The aim is to find, among 13 crystals that contain sodium, a crystal whose band gap is 5.840 eV within 0.200 eV. Each candidate is calculated in turn with mBEEF in VASP 6.6.1. Each candidate's formation energy is known from earlier calculations and appears in the following table.

| candidate | structure | formation energy (eV/atom) |
|---|---|---|
| BaNa2SiSe4 | I-42m | -1.338 |
| NaLi2P | Heusler | -0.685 |
| BaNa2SiS4 | I-42m | -1.534 |
| NaLiIr2O6 | R3 | -1.134 |
| NaGaSnS4 | I-4 | -0.817 |
| NaLi2As | Heusler | -0.709 |
| NaLi2Sb | Heusler | -0.656 |
| Na5Li3 | Im-3m | 0.042 |
| Na2BH4ClO4 | P4/nmm | -1.739 |
| BaNa2SiTe4 | I-42m | -1.022 |
| Na4InBH8Cl2O8 | P-4m2 | -1.611 |
| Na2InH4ClO4 | P4/nmm | -1.485 |
| KNaNb2O6 | R3m | -2.771 |

Among crystals that contain sodium, a higher formation energy mostly goes with a smaller band gap, according to earlier results. The choice of candidate follows this. Calculated first, BaNa2SiSe4 gives a band gap of 3.045 eV. Too low, so the search moves to a lower formation energy. Na2BH4ClO4, at -1.739 eV/atom, gives 5.857 eV. It is therefore the crystal that was sought, and no further candidates need checking.